Which of the crystals of two elements has the wanted density of states near the Fermi level

Goal: among 11 crystals of two elements, one with a density of states near the Fermi level of 0.420 states/eV per atom, within 0.040 states/eV per atom. The density of states near the Fermi level is calculated per candidate with PBE in GPAW.

Previous calculations provide the volume per atom of each candidate. The table lists them.

```
candidate    structure  volume per atom (Å³)
Ni3Ru7            Amm2                  13.0
Ge3Sn            P-4m2                  26.9
SrSi2             R-3m                  25.1
NbAg              Pmma                  17.6
ReMo              P3m1                  15.5
CuMo            P4/mmm                  13.9
GeBi3               Cm                  32.5
TiAl2            P-3m1                  16.7
AlCo3             Immm                  11.6
SrPt2      cubic Laves                  20.4
TiS          NiAs type                  14.9
```

Earlier results for crystals of two elements suggest a rule. Those with a larger volume per atom mostly show a lower density of states near the Fermi level, and this steers the choice. We start with TiAl2 and obtain a density of states near the Fermi level of 0.961 states/eV per atom. Since the value is above the target, the next choice is Ge3Sn, whose volume per atom is larger at 26.9 Å³. The result is 0.063 states/eV per atom. A straight line through the last two results puts the target at a volume per atom of about 22.8 Å³. Of those left, SrSi2 comes nearest (25.1 Å³), and it gives 0.208 states/eV per atom. Drawing a straight line through the last two results gives a volume per atom of about 22.5 Å³ for the target. Next, then, is SrPt2 (20.4 Å³), with 0.675 states/eV per atom. The earlier results narrow the wanted volume per atom to the range from 20.4 Å³ to 25.1 Å³. None of the candidates not yet computed lies inside it, so the search stops here. The result closest to 0.420 states/eV per atom was that of SrSi2, 0.208 states/eV per atom.